This section asks what biaxial strain in its plane brings the electron affinity of Sb2Te3 (single layer) to 3.85 eV. A tolerance of 0.05 eV applies, and the calculations use PBE+D3(BJ) in Quantum ESPRESSO 7.5. The accessible settings are limited to -3, -1.5, 0, +1.5 and +3 %.

Starting at 0 %, the calculation returns 4.12 eV. Since the value is too high and one run gives no trend, a further run follows at +3 %. It gives 4.59 eV. The last two runs define a straight line that meets the target at roughly -1.7 %. The setting -1.5 % lies closest to this. It gives 3.86 eV. With this value the target is reached within the tolerance. The search is complete.

For reference, the runs are listed below. The order follows the sequence of the calculations.

```
strain (%),electron affinity (eV)
0,4.12
3,4.59
-1.5,3.86
```